Finding the biaxial strain in the (001) plane that gives Na3AlSeC (Ima2) the wanted density

For Na3AlSeC (Ima2) we search for the biaxial strain in the (001) plane that gives a density of 2.571 g/cm³ within 0.005 g/cm³. Each run is a MACE-MPA-0 calculation in MACE. Runs are possible only at -2, -1, 0, +1 and +2 %.

The first run, at 0 %, gives 2.539 g/cm³. The current result is too low. It helps to recall that stretching a crystal usually lowers its density. Following that, we moved to −2 %, with a result of 2.596 g/cm³. The linear estimate from the two latest results is about −1.1 %. At −1 %, the nearest available setting, the result is 2.568 g/cm³. This is within the tolerance, and the search is complete after three runs.

The table below collects every run mentioned so far, kept in the order it was carried out.

```
strain (%)  density (g/cm³)
0                     2.539
−2                    2.596
−1                    2.568
```